### Search for a prescribed effective hole mass among crystals that contain aluminium

Which of 12 crystals that contain aluminium has an effective hole mass of 0.29 mₑ, within 0.02 mₑ? We calculate the effective hole mass one candidate at a time with SCAN in GPAW. Structures were relaxed beforehand with PBE. Earlier calculations give the band gap of each candidate:

| candidate | structure | band gap (eV) |
|---|---|---|
| AlIn5P6 | P3m1 | 1.061 |
| Al3SbAsP | P3m1 | 0.819 |
| AlGa2SbP2 | I-4m2 | 0.664 |
| Al3As2P | Imm2 | 1.778 |
| Al2Ga4SbAs2P3 | Cm | 0.880 |
| AlAgTe2 | I-42d | 1.364 |
| AlGa2AsP2 | P3m1 | 1.465 |
| Al3GaS6 | R3 | 2.189 |
| Al5GaN6 | P31m | 4.239 |
| Al3GaAs3P | Cm | 1.704 |
| AlGa2AsPN | C222_1 | 1.062 |
| Ga3AlAs4 | Pm | 0.674 |

Earlier results for crystals that contain aluminium show that a larger band gap mostly goes with a larger effective hole mass, which guides the choice.

1. First, AlIn5P6 is calculated: 0.19 mₑ.
2. Since the value lies below the target, we turn to AlGa2AsP2, whose band gap is larger at 1.465 eV. It gives 0.20 mₑ.
3. Too low. A larger band gap is needed, so Al3As2P (band gap 1.778 eV) is calculated, giving 0.29 mₑ.

This crystal is the one sought, and the search ends.